Thickness of a film with (010) faces as a means to set the surface energy of InSe (Pnnm)

The question is at which thickness of a film with (010) faces the surface energy of InSe (Pnnm) reaches 0.54 J/m², within 0.01 J/m². Calculations with PBE in Quantum ESPRESSO 7.5 answer it. The calculations cover only the settings 5.6, 11.1, 16.7 and 22.2 Å.

At 5.6 Å, the first run gives 0.47 J/m².

Too low a result at the end of the range leaves only one direction open. The first run gave such a result. The next run therefore uses 11.1 Å. It yields 0.54 J/m². This lies close enough to the target of 0.54 J/m². The search stops after two runs.